Using Quantum ESPRESSO and PBEsol, we sought the biaxial strain in the (0001) plane at which the volume per atom of ZnTe (wurtzite) comes to 29.1 Å³, with a tolerance of 0.1 Å³. We can run at -1.5, 0, +1.5 and +3 % and at no other setting.

The first run, at 0 %, gives 27.9 Å³. The current value is too low. Stretching a crystal usually gives it more volume, so +3 % is the next choice, and it gives 29.1 Å³. That is within tolerance, so no further run is needed. The search took two runs.